## Which of the crystals of three elements has the Debye temperature I am after

Question for this entry: which of the 9 crystals of three elements reaches a Debye temperature of 409 K (within 20 K)? Each candidate gets its own LDA calculation in ABINIT.

The table below gives the mean atomic mass of each candidate, which I already had.

| candidate | mean atomic mass (u) |
|---|---|
| ScAlN2 (R-3m) | 25.0 |
| InAlN2 (R-3m) | 42.5 |
| LiZnP (half-Heusler) | 34.4 |
| ZrCoP (half-Heusler) | 60.4 |
| LiZnAs (half-Heusler) | 49.1 |
| In4SbP3 (P-43m) | 84.2 |
| Ta2PbO6 (P-31m) | 73.9 |
| LiZnN (half-Heusler) | 28.8 |
| LiCdBi (half-Heusler) | 109.4 |

For crystals of three elements, earlier results suggest that when the mean atomic mass is higher, the Debye temperature is mostly lower. That guides my next pick.

The first candidate is LiZnP, and its Debye temperature comes out as 523 K. To bring the value down I chose LiZnAs, whose mean atomic mass of 49.1 u is higher. Its result is 402 K. Good enough: this crystal meets the target, and it took two runs.